Calculations with PBEsol in the unnamed plane-wave code determine at which biaxial strain in the (100) plane the volume per atom of SiO2 (rutile) reaches 7.77 Å³, to within 0.01 Å³. No setting other than -1, -0.5, 0, +0.5 and +1 % can be run.

The first run, at 0 %, gives 7.85 Å³.

The current value is too high, and stretching a crystal usually gives it more volume. This points to −1 % as the next setting. It gives 7.77 Å³.

The value falls within the tolerance, and no further runs are needed.